The aim is a volume per atom of 21.487 Å³ for Zn2CdHgS4 (P3m1), within 0.040 Å³, by changing the biaxial strain in the (0001) plane. Each setting was calculated with Stillinger-Weber, using LAMMPS. One thing to be aware of is that the setting cannot be varied freely. Runs are possible at -3, -2, -1 and 0 % and at no other values.

The first run, at −1 %, gives 21.985 Å³. The current result is too high, and stretching a crystal usually gives it more volume. Putting those two together, the next setting to try was −2 %. It gave 21.730 Å³. The last two points, joined by a straight line, hit the target at about −3.0 %. The nearest setting to that is −3 %, which comes out at 21.479 Å³. This one is on target. With −3 %, the value comes out at 21.479 Å³, after three runs in total.